At what biaxial strain in the (0001) plane does the density of VFeO3 (R3c) reach 5.050 g/cm³, within 0.010 g/cm³? We answer this with calculations using SevenNet-l3i5 in SevenNet 0.13.0. Only the following settings are available for runs: -3, -1.5, 0, +1.5 and +3 %.

The first run, at +1.5 %, gives 4.864 g/cm³. Here stretching a crystal usually lowers its density. With the value so far too low, that places the next run at -1.5 %, and the result there is 4.962 g/cm³.

From a straight line through the last two points we estimate -4.2 %. The closest setting available is -3 %, giving 5.048 g/cm³. This result is close enough to the target of 5.050 g/cm³, and we stop here after three runs.